Using LDA in VASP, we calculate the mean nearest-neighbour distance of 10 crystals of the Cu3Au type in sequence until one reaches 2.92 Å within 0.01 Å. The following table gives the known mean atomic mass of every candidate.

```
candidate  mean atomic mass (u)
InAu3                     176.4
AlCo3                      50.9
Al3Co                      35.0
AlPt3                     153.1
MnNi3                      57.8
MgPd3                      85.9
LiFe3                      43.6
InPt3                     175.0
GaPt3                     163.7
Ru3Ge                      94.0
```

Prior data on crystals of the Cu3Au type link a higher mean atomic mass with a larger mean nearest-neighbour distance in most cases. This relation directs the search. The search begins with MgPd3. Its calculated mean nearest-neighbour distance is 2.74 Å. Since the value lies below the target, we choose AlPt3, a crystal with a higher mean atomic mass (153.1 u). It returns 2.73 Å. AlPt3 departs from the rule of thumb, as its result lies further from the target. Factors beyond mean atomic mass play a role. Since the value lies below the target, we choose InAu3, a crystal with a higher mean atomic mass (176.4 u). It returns 2.92 Å. The search concludes with this crystal, which matches the target.